### Matching a wanted substitution energy within lead-doped crystals that contain selenium

Which of 9 lead-doped crystals that contain selenium has a substitution energy of −0.4 eV, within 0.1 eV? The substitution energy is calculated with MACE-MPA-0 in MACE, one candidate at a time.

The change in volume per atom of each candidate is known from earlier calculations:

\begin{tabular}{lrrr}
\hline
candidate & crystal structure & defect & change in volume (\%) \\
\hline
Cu2ZnSnSe4 & I-42m & Pb-doped, cell of 32 atoms & 4.68 \\
GaCd2CuSe4 & I-42m & Pb-doped, cell of 32 atoms & 3.24 \\
Sc2Ge2Te4Se & Cm & Pb-doped, cell of 36 atoms & 2.59 \\
BiSeI & Pnma & Pb-doped, cell of 24 atoms & 1.28 \\
GaAgSe2 & I-42d & Pb-doped, cell of 32 atoms & 2.38 \\
Zn2AlCuSe4 & I-42m & Pb-doped, cell of 32 atoms & 3.80 \\
MnBi2Se4 & C2/m & Pb-doped, cell of 28 atoms & -0.15 \\
Ga2CuAgSe4 & I-4 & Pb-doped, cell of 32 atoms & 4.32 \\
InAgSe2 & R-3m & Pb-doped, cell of 28 atoms & 1.27 \\
\hline
\end{tabular}

Earlier results for lead-doped crystals that contain selenium show that a larger change in volume per atom mostly goes with a higher substitution energy. This guides the choice among the candidates.

The search starts with Pb-doped Ga2CuAgSe4, whose substitution energy comes out as 0.6 eV.

This is too high, so a crystal with a smaller change in volume per atom comes next: Pb-doped Sc2Ge2Te4Se, with 2.59 %. It gives 2.2 eV.

The result for Pb-doped Sc2Ge2Te4Se goes the wrong way, showing that change in volume per atom is not all that counts. The search continues. Since the value is too high, the search moves to a smaller change in volume per atom: Pb-doped MnBi2Se4 (−0.15 %), giving −0.4 eV.

This crystal meets the target −0.4 eV within the tolerance and ends the search after three runs.